We look for the share of Cd replaced by Hg that brings the band gap of CdSe (wurtzite) to 0.204 eV within 0.090 eV, using TASK in VASP 6.6.1. We take the crystal structures from an earlier relaxation with r2SCAN. The set of possible settings consists of 0, 25, 50, 75 and 100 % and nothing in between.

A first run at 50 % returns 0.756 eV. The value is too high. A single run cannot show the direction, so a second run at 25 % follows and gives 1.258 eV. A straight line through the last two runs reaches the target at about 77 %. The nearest available setting, 75 %, gives 0.218 eV. That is close enough to the target 0.204 eV, and the search ends. It takes three runs in total.